# Search among crystals of four elements for a given minimum direct gap

The aim is to find which of 14 crystals of four elements has a minimum direct gap of 1.303 eV, within 0.100 eV. The minimum direct gap is calculated with HSE06 in VASP, one candidate at a time. Structural relaxation preceded these calculations and was done with PBEsol.

The table lists the known mean atomic mass of every candidate.

| candidate | structure | mean atomic mass (u) |
|---|---|---|
| CaH12Br2O6 | P321 | 14.67 |
| TiSn3Se2S6 | C2 | 62.86 |
| BaLa2ZrO6 | P2_1/c | 60.24 |
| CaZrHg2S4 | Pc | 82.59 |
| KNaHgTe2 | P-4m2 | 103.58 |
| Na2BiPO6 | R-3 | 38.19 |
| GaCuTeSe | Cc | 84.96 |
| YSc2AlN4 | Cm | 32.73 |
| Zn3Cd3TeS5 | P3m1 | 68.44 |
| Al2GaInN4 | P3m1 | 36.82 |
| Lu2NbVO8 | C2 | 51.81 |
| YSc4AlN6 | Pm | 31.65 |
| CdSnBiP | R3m | 117.77 |
| ZrTiSn2O6 | Pmm2 | 47.25 |

For crystals of four elements, earlier results show that a higher mean atomic mass mostly goes with a smaller minimum direct gap, and the choice of candidates follows this. We start with YSc2AlN4, which gives 2.392 eV. To lower the result, Lu2NbVO8 is chosen for its higher mean atomic mass of 51.81 u. It gives 4.196 eV. With Lu2NbVO8, the result moved away from the target despite its mean atomic mass. The mean atomic mass is thus only a partial guide, and the search proceeds. Since the value exceeds the target, KNaHgTe2 follows, with a higher mean atomic mass (103.58 u) and a result of 0.486 eV. By a straight line through the two latest results, the target lies near a mean atomic mass of 92.18 u. GaCuTeSe, at 84.96 u, is nearest and gives 1.296 eV. This crystal satisfies the target within tolerance and is the one sought.